This entry searches 14 crystals of space group Pa-3 for one with a band gap of 7.652 eV, within 0.300 eV. Each candidate is calculated in turn with r2SCAN+rVV10 in VASP. The table below lists the mean nearest-neighbour distance of each candidate, taken from earlier calculations.

\begin{tabular}{lr}
\hline
candidate & mean nearest-neighbour distance (Å) \\
\hline
CrSe2 & 2.52 \\
PdSe2 & 2.47 \\
PdTe2 & 2.75 \\
HfTe2 & 2.90 \\
CO2 & 1.17 \\
Se2C & 1.70 \\
HfS2 & 2.56 \\
P & 1.89 \\
CS2 & 1.55 \\
InAs & 2.62 \\
N & 1.11 \\
RuSe2 & 2.48 \\
ReTe2 & 2.68 \\
VTe2 & 2.81 \\
\hline
\end{tabular}

Among crystals of space group Pa-3, a larger mean nearest-neighbour distance has mostly gone with a smaller band gap in earlier results. That is a useful guide for picking the next candidate.

The first crystal calculated is PdTe2. Its band gap is 0.000 eV.

The value falls short, so the search turns to CO2, whose mean nearest-neighbour distance is smaller at 1.17 Å. Its result is 7.436 eV.

That is close enough to 7.652 eV, which makes this the crystal the search was after.